At which thickness of a film with (10-10) faces does the density of states near the Fermi level of Co2Pd (P6_3/mmc) reach 1.306 states/eV per atom, within 0.004 states/eV per atom? PBE calculations in VASP answer this. The answer is limited to the computed settings, which are 3.6, 7.2, 10.9 and 14.5 Å.

First run: 10.9 Å, giving 1.316 states/eV per atom.
Too high so far. A second run at 7.2 Å fixes the direction and gives 1.424 states/eV per atom.
Wrong direction: the next run is at 14.5 Å, on the other side, giving 1.306 states/eV per atom.
The result lies within the tolerance, and the search stops here.